## Which of the crystals of three elements reaches the wanted formation energy

Out of 10 crystals of three elements, one with a formation energy of −0.48 eV/atom is sought, within 0.05 eV/atom. Each candidate is calculated in turn with PBE in VASP.

The mean nearest-neighbour distance of each candidate is known from earlier calculations:

| candidate | structure | mean nearest-neighbour distance (Å) |
|---|---|---|
| Na2ZnO2 | P2_1/c | 2.110 |
| ScTi6Sn6 | P6/mmm | 2.882 |
| FeCo2Ni | Pmm2 | 2.470 |
| Mg7ZnS8 | P3m1 | 2.430 |
| NiMoP2 | P6_3/mmc | 2.348 |
| HfSnO4 | I4_1md | 2.091 |
| Mo2SbP | P-6m2 | 2.540 |
| Zr3CN2 | Immm | 2.307 |
| AuReO4 | I4_1/a | 1.872 |
| Al3FeCo4 | P4/mmm | 2.462 |

Earlier results for crystals of three elements show that those with a larger mean nearest-neighbour distance mostly have a higher formation energy. This guides the choice of the next candidate.

First comes Mg7ZnS8, with a formation energy of −1.34 eV/atom.

The value lies below the target, so the next candidate needs a larger mean nearest-neighbour distance. ScTi6Sn6, with 2.882 Å, gives −0.40 eV/atom.

Too high. The search moves to a smaller mean nearest-neighbour distance and takes Mo2SbP (2.540 Å). Its result is −0.18 eV/atom.

The rule of thumb fails for Mo2SbP, whose result moved away from the target. The mean nearest-neighbour distance is only part of the picture. The search goes on. Since the value is too high, Al3FeCo4 is chosen next for its smaller mean nearest-neighbour distance, 2.462 Å. It gives −0.45 eV/atom.

That matches the target of −0.48 eV/atom, so this is the crystal sought. The search stops here.